# Searching films with (11-20) faces for a target surface energy

Among 13 films with (11-20) faces, we seek one with a surface energy of 2.90 J/m², allowing a deviation of 0.10 J/m². Each candidate is calculated separately with PBEsol, using VASP 6.6.1.

Earlier calculations supply the mean nearest-neighbour distance of the candidates, and the table below gathers these values.

| candidate | crystal structure | film | mean nearest-neighbour distance (Å) |
|---|---|---|---|
| MgAl2Si2(11-20) | P-3m1 | 4.1 Å | 2.5319 |
| Re(11-20) | hcp | 6.9 Å | 2.5604 |
| AuAsTe2(11-20) | P3m1 | 4.7 Å | 2.6180 |
| Mo2N(11-20) | R-3m | 4.3 Å | 1.9786 |
| RbGdS2(11-20) | R-3m | 4.1 Å | 2.7685 |
| TiTaCN(11-20) | R3m | 7.7 Å | 2.0688 |
| AlIn4AsP4(11-20) | R3m | 4.1 Å | 2.4439 |
| TiMoN2(11-20) | P-6m2 | 8.5 Å | 2.0617 |
| Ca2SbBr(11-20) | P-6m2 | 7.9 Å | 2.9810 |
| TaNbN(11-20) | P3m1 | 4.6 Å | 2.0562 |
| SrCaO2(11-20) | P-6m2 | 8.5 Å | 2.3096 |
| GaInAs2(11-20) | P3m1 | 6.2 Å | 2.4883 |
| WMoB4(11-20) | R3m | 7.5 Å | 1.8955 |

In earlier results for films with (11-20) faces, a lower surface energy mostly appears together with a larger mean nearest-neighbour distance, and the search used this relation to decide which candidates to calculate.

The search starts with RbGdS2(11-20), whose surface energy comes out at 0.52 J/m².

To bring the value up, the search turns to SrCaO2(11-20), which has a smaller mean nearest-neighbour distance of 2.3096 Å. Its result is 1.17 J/m².

That result is too low, so the next candidate is a crystal with a smaller mean nearest-neighbour distance: WMoB4(11-20), whose mean nearest-neighbour distance is 1.8955 Å. It gives 3.35 J/m².

Drawing a straight line through the two most recent results places the target near a mean nearest-neighbour distance of 1.9810 Å. The nearest remaining candidate is Mo2N(11-20) (1.9786 Å), which yields 3.02 J/m².

According to a linear estimate based on the last two results, a mean nearest-neighbour distance of about 2.0088 Å should meet the target. Of the remaining candidates, TaNbN(11-20) lies closest at 2.0562 Å, and the calculation returns 2.90 J/m².

This crystal is therefore the one the search was looking for, found after five runs.